Among 13 crystals that contain silver, one with a density of 5.151 g/cm³ (tolerance 0.300 g/cm³) is sought. The density is calculated candidate by candidate using PBE in VASP.

For each candidate, the mean atomic mass is known in advance:

| candidate | structure | mean atomic mass (u) |
|---|---|---|
| AgSe | Pnma | 93 |
| Ag3Sb | Cu3Au type | 111 |
| Cd3CoAgRu3 | P4mm | 101 |
| CdCuAg | Cmcm | 95 |
| La2Al4Ag3Au3 | Amm2 | 108 |
| MgAgF3 | cubic perovskite | 38 |
| Ca3Ag3AsP2 | P-6 | 65 |
| InAgBi2 | Immm | 160 |
| Cu3AgPt | Cm | 99 |
| NiAgW2 | Pmmm | 134 |
| GaInAg2Te4 | Ama2 | 114 |
| AgNO3 | R3m | 34 |
| Ag2Bi | P6/mmm | 142 |

Candidates are picked using a trend seen in earlier results for crystals that contain silver, where a higher mean atomic mass mostly goes with a higher density.

The search starts with InAgBi2, which gives 9.290 g/cm³.

This is too high, so a crystal with a lower mean atomic mass is tried next: Ag3Sb, whose mean atomic mass is 111 u. It gives 9.361 g/cm³.

The result for Ag3Sb moved away from the target, against the rule of thumb, so the mean atomic mass is not all that counts. As the result is too high, the search moves to a lower mean atomic mass, choosing Ca3Ag3AsP2 (65 u). This gives 5.173 g/cm³.

That matches the target of 5.151 g/cm³, and the search stops after three runs.